A wanted work function sought among films with (001) faces

Calculations with PBEsol in GPAW are made for one candidate at a time, to find which of 14 films with (001) faces has a work function of 5.8 eV within 0.1 eV. The candidates are listed below together with their mean nearest-neighbour distance, taken from earlier calculations.

| candidate | crystal structure | film | mean nearest-neighbour distance (Å) |
|---|---|---|---|
| NiCu(001) | P4/nmm | 21.1 Å | 2.4537 |
| Ti(001) | fcc | 8.1 Å | 2.7356 |
| Hf2Ag(001) | I4/mmm | 5.9 Å | 2.9197 |
| MgZn2(001) | C2/c | 9.7 Å | 2.7232 |
| NbS2(001) | rutile | 6.6 Å | 2.3367 |
| Mn2AlGaGe2(001) | – | 12 Å, Ga at the surface | 2.5680 |
| Al2Cd(001) | – | 8 Å, Al at the surface | 2.9725 |
| Co2MoB4(001) | Immm | 12.4 Å | 1.9252 |
| Fe(001) | fcc | 6.8 Å | 2.4192 |
| HfTiZn(001) | – | 11 Å, Hf at the surface | 2.7717 |
| HfTa2Si6(001) | C222 | 13.3 Å | 2.5811 |
| ScB12(001) | Fm-3m | 7.4 Å | 1.7311 |
| In3Sn2(001) | – | 11 Å, Sn at the surface | 3.2466 |
| CdCu2O3(001) | – | 7 Å, Cu at the surface | 2.1214 |

Earlier results for films with (001) faces indicate that a larger mean nearest-neighbour distance mostly comes with a smaller work function, and the candidates are chosen with this in mind. The first candidate is In3Sn2(001), for which a work function of 4.2 eV is obtained. Too low a value is obtained, so the search moves to a smaller mean nearest-neighbour distance. For CdCu2O3(001), with 2.1214 Å, the result is 5.8 eV. This crystal is therefore the one sought, and the search is ended.